## Finding the biaxial strain in the (0001) plane that gives SrCa2As2 (P-3m1) a chosen birefringence

Suppose we want the birefringence of SrCa2As2 (P-3m1) to be 0.116, within 0.002. At which biaxial strain in the (0001) plane does this happen? We find out through calculations with PBEsol, run in the unnamed code. Only -2.4, 0, +1.2 and +2.4 % are available as settings for the runs, and any answer must be chosen from among them.

The first run is made at 0 % and gives a value of 0.106. That lies below the target, and one run alone cannot tell us the direction. A second run at -2.4 % gives 0.084.

A linear estimate from the last two runs points to roughly +1.1 %. The nearest setting we can use is +1.2 %, which gives 0.117. That result is close enough to the target, 0.116, and the search ends after three runs.